The task is to find, among 11 crystals of space group P3m1, a crystal whose Young's modulus is 57.7 GPa to within 1.0 GPa. The Young's modulus is computed with PBE+D3(BJ) in the unnamed code, one crystal after another. Previous calculations have already given the mean nearest-neighbour distance of all candidates, summarised below.

```
candidate  mean nearest-neighbour distance (Å)
VSeS                                      2.38
PtW3Se6S2                                 2.50
Hf4SeS7                                   2.55
Zr3HfP4I4                                 2.68
Ti2Se3S                                   2.50
Zr2Se3S                                   2.64
Hf2Se3S                                   2.63
Hf3SeS5                                   2.55
ZrNb2SnS8                                 2.52
NbSnSe2S2                                 2.57
MgCdPI                                    2.56
```

Earlier results for crystals of space group P3m1 show that those with a larger mean nearest-neighbour distance mostly have a lower Young's modulus. We use this to decide which candidate to try next.

1. Our first candidate, ZrNb2SnS8, gives 74.3 GPa.
2. The value exceeds the target, so NbSnSe2S2, with a larger mean nearest-neighbour distance of 2.57 Å, comes next and gives 61.5 GPa.
3. The value exceeds the target. Next is Hf2Se3S, with a larger mean nearest-neighbour distance, namely 2.63 Å. The calculation gives 64.8 GPa.
4. The result for Hf2Se3S moved away from the target, against the rule of thumb. So the mean nearest-neighbour distance is not all that counts, and we continue the search. With the result above the target, the search moved to Zr3HfP4I4, whose mean nearest-neighbour distance is larger at 2.68 Å, and obtained 57.9 GPa.

That makes it the crystal we set out to find.